Question: for which biaxial strain in the (001) plane is the volume per atom of RbKAu2O4 (Amm2) equal to 19.734 Å³, within 0.040 Å³? I settle it with calculations at the PBEsol level in VASP 6.6.1. The settings available to me are -3, -2, -1 and 0 %, and nothing in between.

Starting at 0 %, I get 20.485 Å³. So far the value is too high. From physics, stretching a crystal usually gives it more volume. I therefore continue with -2 %, and the result is 19.986 Å³. I draw a straight line through the last two results. It meets the target near -3.0 %, so I run at -3 %, the closest setting, and get 19.742 Å³. This is within the tolerance, so the search ends here after three runs.

Here is the full list of runs, kept in the order I ran them.

```
strain (%)  volume per atom (Å³)
0                         20.485
-2                        19.986
-3                        19.742
```